Among 9 crystals that contain chlorine, we look for one whose effective electron mass comes to 0.338 mₑ, with a tolerance of 0.007 mₑ. We compute the effective electron mass candidate by candidate, using LDA in GPAW 26.7.0. Each candidate's band gap is known from earlier calculations. The values are as follows.

```
candidate  structure  band gap (eV)
Cs2ICl          R-3m            3.8
Ca2AsCl         R-3m            1.0
Sr2PCl          R-3m            1.1
Li2PCl5         I4/m            0.5
Li4Cl3F        Pm-3m            5.5
BaClF         P4/nmm            5.1
Li2ClF        P4/mmm            6.1
K4IBrCl2        P2/c            3.9
K4I2BrCl      P2_1/m            3.8
```

The choice follows a trend from earlier results. In crystals that contain chlorine, the effective electron mass is mostly larger when the band gap is larger.

We start with Li2ClF, whose effective electron mass comes out at 0.515 mₑ. Because the result is too high, we move to a smaller band gap and choose Cs2ICl (3.8 eV). Its result is 0.341 mₑ. That is close enough to 0.338 mₑ, and the search ends with this crystal.